One candidate at a time, PBEsol runs in ABINIT look for a crystal among 10 crystals of four elements with a band gap of 0.8 eV, within 0.1 eV. From earlier calculations, the candidates have the following formation energies:

\begin{tabular}{lrr}
\hline
candidate & structure & formation energy (eV/atom) \\
\hline
Zr2Ru3MoSi3 & Amm2 & -0.7913 \\
AlGaPN & Pmn2\_1 & -0.4765 \\
SrGaSiH & P3m1 & -0.4716 \\
Al2B2P3N & Pm & -0.3889 \\
NbAlWC & P6\_3mc & -0.3333 \\
Li2NbSbO6 & R-3 & -2.1505 \\
Li2LuYF8 & I-4 & -3.7995 \\
ScInAg2O4 & P-3m1 & -1.6906 \\
ScAl3Ga4P8 & Fmm2 & -0.5064 \\
WMoSi2C4 & P3m1 & 0.1810 \\
\hline
\end{tabular}

The choice is guided by earlier results for crystals of four elements: a higher formation energy has mostly come with a smaller band gap.

First up is Zr2Ru3MoSi3, at 0.0 eV. The result is too low. Next comes ScInAg2O4, whose formation energy is lower (-1.6906 eV/atom). It gives 0.8 eV. This is the crystal that was wanted, and the search ends.